### The biaxial strain in the (110) plane required for a target minimum direct gap in ZrO2 (P4_2/nmc)

To locate the biaxial strain in the (110) plane that brings the minimum direct gap of ZrO2 (P4_2/nmc) to 5.40 eV (tolerance 0.02 eV), we carried out a series of G0W0@PBE calculations with ABINIT 10.8.3. These calculations were performed on structures relaxed earlier with PBE. Calculations are available only at the following settings: -3.6, -2.4, -1.2 and 0 %.

The first setting, 0 %, gives a value of 5.58 eV. A value above the target at the limiting setting restricted the search to the settings on the opposite side. Accordingly, −2.4 % was chosen for the second run, and it gave 5.40 eV. This lies within the tolerance of the target value, and the search therefore stops here.